To determine at which strain along [001] under uniaxial stress the density of Ti5AlI2 (I4/mmm) comes to 5.214 g/cm³ (within 0.007 g/cm³), we performed a series of PBE+D3(BJ) calculations with VASP 6.6.1. Runs can be carried out only at -3, -2, -1 and 0 %, with no intermediate settings.

At -1 %, the initial run returns 5.163 g/cm³. It is known that stretching a crystal usually lowers its density. As the value reached so far is too low, the search moves to the side this points to, where -2 % gives 5.198 g/cm³.

The last step went in the right direction but not far enough, so we continued further to -3 %, which gives 5.233 g/cm³. Although the target of 5.214 g/cm³ falls between the results for -3 % and -2 %, which are neighbours among the available settings, neither lies within the tolerance. We therefore report -2 % as the closest setting, with 5.198 g/cm³. A straight line through the two results crosses the target at about -2.5 %.